To find the biaxial strain in the (100) plane at which RuAs2 (Pnnm) has a density of 8.141 g/cm³ (within 0.010 g/cm³), I ran a series of PET-OMat-S calculations with UPET 0.3.1. Only -2.25, -1.5, -0.75 and 0 % are available as settings for the runs.

At 0 %, the first result is 8.081 g/cm³.

At this point the result is too low. We know that stretching a crystal usually lowers its density, so the search moves to -1.5 %, and that run gives 8.200 g/cm³.

A straight line through the last two runs reaches the target at about -0.76 %. The nearest available setting is -0.75 %, which gives 8.146 g/cm³.

The result is within the tolerance, which ends the search after three runs.